Which of the 11 crystals of space group P4/mmm that contain cobalt reaches a density of states near the Fermi level of 1.0 states/eV per atom, within 0.1 states/eV per atom? We answer this by calculating candidates one at a time with PBEsol in Quantum ESPRESSO 7.5. Earlier calculations already give the mean nearest-neighbour distance for every candidate. These values are collected here.

```
candidate  mean nearest-neighbour distance (Å)
MgCoPb2O4                               2.0595
Ti2AlCo                                 2.6622
ZnCoPb2O4                               2.0322
FeCo7                                   2.4476
Sr2TiCoO6                               2.0461
Al2CoNi                                 2.4632
La2CoGeO6                               2.0275
NbCo2Ru                                 2.6031
Sr2MnCoO6                               2.0330
CoNi6Cu                                 2.4415
Co6WMo                                  2.4998
```

For crystals of space group P4/mmm that contain cobalt, previous results suggest that the mean nearest-neighbour distance and the density of states near the Fermi level tend to rise together: a larger mean nearest-neighbour distance mostly means a higher density of states near the Fermi level. The search makes use of this. For the first candidate, MgCoPb2O4, the result is 0.4 states/eV per atom. That is too low, so the next candidate should have a larger mean nearest-neighbour distance. We chose Co6WMo, whose mean nearest-neighbour distance is 2.4998 Å, and it gives 0.8 states/eV per atom. This falls short of the target. A candidate with a larger mean nearest-neighbour distance is needed, and Ti2AlCo, with a mean nearest-neighbour distance of 2.6622 Å, gives 1.2 states/eV per atom. A straight line through the last two results puts the target at a mean nearest-neighbour distance of about 2.5810 Å. Of the remaining candidates, NbCo2Ru (2.6031 Å) comes nearest, and it gives 1.0 states/eV per atom. With this value inside the tolerance, the search is complete and this crystal is the answer.